Finding the biaxial strain in the (11-20) plane that gives MoTe2 (P6_3/mmc) a chosen mean nearest-neighbour distance

The aim is to find the biaxial strain in the (11-20) plane at which MoTe2 (P6_3/mmc) has a mean nearest-neighbour distance of 2.7136 Å, within 0.0004 Å. Each run is an r2SCAN+rVV10 calculation in the unnamed code. A run can be set up at -0.75, 0, +0.75 and +1.5 %, but not at any other setting.

The first setting is 0 %, and it gives 2.7207 Å.

The current result is too high, and stretching a crystal usually moves its atoms apart. The search therefore continues with -0.75 %, which gives 2.7138 Å.

This is within the tolerance. The search is complete.